Which of 11 crystals of space group I4/mmm has a Young's modulus of 299 GPa, within 10 GPa? We calculate the Young's modulus for one candidate at a time with PET-OMat-S in UPET.

The following table gives the mean nearest-neighbour distance of the candidates, taken from earlier calculations.

| candidate | mean nearest-neighbour distance (Å) |
|---|---|
| FeN | 2.0164 |
| HfCr2N3 | 2.0420 |
| NiW2 | 2.6711 |
| Li4MgBi3 | 3.1587 |
| Ti3Ga | 2.7695 |
| Zr2TaN3 | 2.2410 |
| Al4In | 2.8758 |
| Ta2NbMo2C5 | 2.2010 |
| CaGe2 | 2.8796 |
| Ba3Sn2O7 | 2.2644 |
| TaNi3 | 2.5675 |

Among crystals of space group I4/mmm, a larger mean nearest-neighbour distance has mostly gone with a lower Young's modulus in earlier results. The search uses this to choose candidates.

The search begins with Ba3Sn2O7, which gives 153 GPa. We need a higher value and therefore a smaller mean nearest-neighbour distance. The next candidate, FeN (2.0164 Å), yields 297 GPa. The result matches the target of 299 GPa, so this is the crystal sought. The search ends after two runs.